### The pressure at which KScRu2O6 (P4/mmm) reaches a target mean nearest-neighbour distance

The question here is which pressure sets the mean nearest-neighbour distance of KScRu2O6 (P4/mmm) to 2.0394 Å, within 0.0020 Å, and we answer it with PBEsol calculations in VASP 6.6.1. Calculations are possible at 0, 3, 6 and 12 GPa and at no intermediate or further settings.

The first run, at 0 GPa, gives 2.0588 Å. So far the result is too high, and pressure usually brings the atoms closer together. The search therefore continues with 6 GPa and obtains 2.0397 Å. The value falls within the tolerance, and the search concludes here.